This section asks which of 10 crystals that contain carbon reaches an effective electron mass of 0.263 mₑ, to within 0.030 mₑ. Candidates are calculated one by one with LDA in CP2K 2026.2. The geometries used here come from an earlier relaxation with r2SCAN. The table below lists the minimum direct gap for each candidate. The values come from earlier calculations.

| candidate | structure | minimum direct gap (eV) |
|---|---|---|
| KZnCO3F | P-6m2 | 1.15 |
| RbZnCO3F | P-6m2 | 0.79 |
| RbCaCO3F | P-6m2 | 4.13 |
| RbCdCO3F | P-6m2 | 1.39 |
| CaCO3 | Pnma | 4.67 |
| Si8Ge7C | C2 | 0.43 |
| GeC | P3m1 | 3.56 |
| Al4CO4 | Cmc2_1 | 4.05 |
| KCdCO3F | P-6m2 | 1.62 |
| ScH3C3O6 | R3m | 3.46 |

For crystals that contain carbon, earlier results link minimum direct gap and effective electron mass. Those with a larger minimum direct gap mostly have a larger effective electron mass. This relation guides the choice.

The first calculation is for KZnCO3F. It yields an effective electron mass of 0.386 mₑ. Since the result lies above the target, a crystal with a smaller minimum direct gap is taken next: RbZnCO3F, at 0.79 eV, which gives 0.372 mₑ. The result is above the target. The next candidate, Si8Ge7C, has a smaller minimum direct gap of 0.43 eV and gives 0.270 mₑ. With this result, the target of 0.263 mₑ is met within the tolerance. The crystal sought has thus been found.